The band gap of 10 crystals that contain silicon is calculated one by one with PW91 (GPAW 26.7.0) until one reaches 1.662 eV within 0.200 eV. Relaxation was done separately, with PBEsol. Mean atomic mass is available for every candidate:

| candidate | mean atomic mass (u) |
|---|---|
| NbSi2 (I4/mmm) | 49.69 |
| ZnCdSi2O6 (Cm) | 33.00 |
| HfSi2GeO8 (I-4m2) | 36.27 |
| VSiGe (Fdd2) | 50.55 |
| SiPbB2O6 (R-3) | 35.29 |
| Si5Ge4PbC2 (Pm) | 55.18 |
| ZrTiSi2O8 (P1) | 26.94 |
| Si3Ge2Sn (Imm2) | 58.04 |
| SiGeSnPb (Pmm2) | 106.66 |
| Si2GeC (P3m1) | 35.20 |

Previous results for crystals that contain silicon: higher mean atomic mass, mostly smaller band gap. Used to order the candidates.

Start with Si5Ge4PbC2: 0.000 eV. This is too low, so the next candidate has a lower mean atomic mass: ZnCdSi2O6, with 33.00 u. It gives 1.492 eV. That meets the target of 1.662 eV, so this crystal is the one looked for. Stopped after two runs.